### Screening crystals that contain indium by formation energy

Which of these 15 crystals that contain indium reaches a formation energy of -2.556 eV/atom, within 0.100 eV/atom? We find out by running PBEsol in Quantum ESPRESSO on one candidate after another. For each candidate we already know the mean atomic mass, shown in the table below.

| candidate | mean atomic mass (u) |
|---|---|
| K2InAs (P6_3/mmc) | 67.0 |
| In2O3 (Pbcn) | 55.5 |
| YScInN3 (P3m1) | 48.5 |
| ScInBiN3 (I4mm) | 68.5 |
| Zn3Al2GaIn3O12 (Cm) | 40.8 |
| GaInBi2O6 (P-6m2) | 69.8 |
| Hf2InCuO6 (R3) | 63.1 |
| Zr2AlInN4 (Cmmm) | 47.5 |
| InAg2 (R-3m) | 110.2 |
| In2NiSn (Heusler) | 101.8 |
| ScInO3 (Cc) | 41.6 |
| In12BiSb2As3P6 (P1) | 93.4 |
| GaInSb2 (P-4m2) | 107.0 |
| In2AuSb2 (P2/c) | 134.0 |
| Al2In3As2P3 (Cm) | 64.1 |

Among crystals that contain indium, a higher mean atomic mass mostly goes with a higher formation energy, according to earlier results. That helps us pick the next candidate.

1. First up is InAg2, with a formation energy of 0.016 eV/atom.
2. That is too high, so next we take a crystal with a lower mean atomic mass: ScInO3, whose mean atomic mass is 41.6 u. It gives -2.528 eV/atom.

Close enough to -2.556 eV/atom. This crystal is the one we were after.